The strain along [0001] under uniaxial stress at which the volume per atom of Li8CoO6 (P6_3cm) reaches 9.57 Å³, within 0.01 Å³, was determined from PBE calculations performed with Quantum ESPRESSO 7.5. The available settings are restricted to -1, 0, +1 and +2 %.

The search was started at 0 %, where 9.47 Å³ was found. The value obtained so far was too low. Since stretching a crystal usually gives it more volume, the search moved to +1 %, which gave 9.52 Å³. From a straight line through the two most recent points, the target is expected at about +2.0 %. The run at +2 %, the nearest available setting, yielded 9.57 Å³. With this value, the target is reproduced within the tolerance, and the search was terminated.